The task: find, among 10 crystals that contain cerium, a crystal whose density of states near the Fermi level is 1.510 states/eV per atom within 0.090 states/eV per atom. We run PBEsol in VASP, one candidate at a time.

Earlier calculations provide the volume per atom for every candidate, listed in the following table.

```
candidate           volume per atom (Å³)
CeZnCuO4 (I4mm)                   11.894
CeHf (R-3m)                       23.421
CeCdCuO4 (I4mm)                   12.346
CeZr (R-3m)                       23.879
RbCeSeO (Pmm2)                    30.468
KCeCo2O6 (P4/mmm)                 10.533
CeRu2Si2 (I4/mmm)                 16.563
CePt (R-3m)                       18.739
CeSn3 (Cu3Au type)                24.925
CeTi (R-3m)                       20.629
```

We can use what is known for crystals that contain cerium. In earlier results, those with a larger volume per atom mostly had a higher density of states near the Fermi level, so that is how we pick. Starting with KCeCo2O6, we get 0.463 states/eV per atom. Since that is too low, we choose CePt, with a larger volume per atom of 18.739 Å³, and obtain 1.503 states/eV per atom. The search stops with this crystal, since it is the one we were looking for.